**Matching a target cohesive energy within a set of crystals of space group I-42d**

Among 9 crystals of space group I-42d, one with a cohesive energy within 0.060 eV/atom of 1.934 eV/atom is sought. Calculations are performed with Hartree-Fock in VASP 6.6.1 for a single candidate at a time. The geometries were taken from an earlier relaxation with r2SCAN.

The following table gives the known mean atomic mass for every candidate.

```
candidate  mean atomic mass (u)
SnSe2                      92.2
LiAlS2                     24.5
LiAlO2                     16.5
AgPN2                      41.7
CuPN2                      30.6
AgAsN2                     52.7
LiBS2                      20.5
CuBS2                      34.6
NaPN2                      20.5
```

Since earlier results for crystals of space group I-42d show a lower cohesive energy mostly where the mean atomic mass is higher, the candidates are chosen with this in view.

The search begins with CuBS2, which gives 2.499 eV/atom.

Since the result is too high, the search moves to a higher mean atomic mass. The candidate AgAsN2, whose mean atomic mass is 52.7 u, gives 0.957 eV/atom.

The last two results, joined by a straight line, point to a mean atomic mass of about 41.2 u. Calculation for the nearest remaining candidate, AgPN2 with 41.7 u, returns 1.813 eV/atom.

On the basis of the results so far and the rule that guided the search, the wanted crystal should have a mean atomic mass between 34.6 u and 41.7 u. None of the remaining untried candidates lies in that range, so the search ends here without a match. The closest result was that of AgPN2, with 1.813 eV/atom.